## Finding the biaxial strain in the (0001) plane that gives AlGaB2N4 (P3m1) a chosen density

For AlGaB2N4 (P3m1), the density should reach 4.379 g/cm³, give or take 0.010 g/cm³. The setting varied is the biaxial strain in the (0001) plane, and each run uses MACE-MPA-0 in MACE. Runs are available only at the following settings: -1.5, -0.75, 0, +0.75 and +1.5 %.

The first run, at 0 %, gives 4.322 g/cm³. So far the result is too low. It is known that stretching a crystal usually lowers its density, which points the search toward -0.75 %. That run gives 4.376 g/cm³. So the answer is -0.75 %, which gives 4.376 g/cm³. It took two runs to get there.